# Shear strain between [0001] and [1-100] needed for a given minimum direct gap in YAlO3 (R-3c)

This search varies the shear strain between [0001] and [1-100] for YAlO3 (R-3c). The target is a minimum direct gap of 5.04 eV, give or take 0.01 eV. The calculations use PBE in CP2K. Calculations can be done for 0, +1.12, +2.25 and +3.38 % and for no other setting.

We start at 0 %. The result is 5.10 eV. The first run sat at the edge of the available settings. Its value came out too high. All remaining candidates lie on one side, and +2.25 % is next. It yields 5.00 eV. Drawing a straight line through the last two results gives about +1.3 %. The nearest setting we can use is +1.12 %. There the value is 5.04 eV. This falls within the tolerance of the target value, 5.04 eV. The search ends after three runs.